# WSeS (P-6m2): finding the biaxial strain in the (0001) plane that gives the wanted volume per atom

The task: find the biaxial strain in the (0001) plane at which WSeS (P-6m2) has a volume per atom of 19.035 Å³, within 0.040 Å³. We use PBE+D3(BJ) in GPAW for each run. Pick from 0, +0.8, +1.6 and +2.4 %. Those are the only settings we can run.

First run: at 0 %, we get 18.551 Å³.

With the value too low, we look to what we know: stretching a crystal usually gives it more volume. This points to +1.6 %, which gives 19.038 Å³.

That falls within the tolerance. We are done after two runs.

For exactly 19.035 Å³, we would need about +1.590 %, by interpolation between the runs.